## Tuning the lattice parameter c of CoNi3Si2Ge2 (Pm) by share of Ni replaced by Pd

Target: a lattice parameter c of 6.0914 Å for CoNi3Si2Ge2 (Pm), within 0.0200 Å. The setting varied is share of Ni replaced by Pd, and the lattice parameter c is calculated with PBEsol using CP2K. Runs are available only at 0, 33.3, 66.7 and 100 %.

Starting at 0 % yields 5.7668 Å. The first run used the setting at one end of the range, and its value came out too low. Only settings on one side remain, so 66.7 % is next. It gives 6.0306 Å. Continuing in the same direction to 100 % yields 6.1020 Å. The result meets the target (6.0914 Å) within tolerance. Search complete. An exact value of 6.0914 Å would correspond to roughly 95.1 %, interpolated between runs.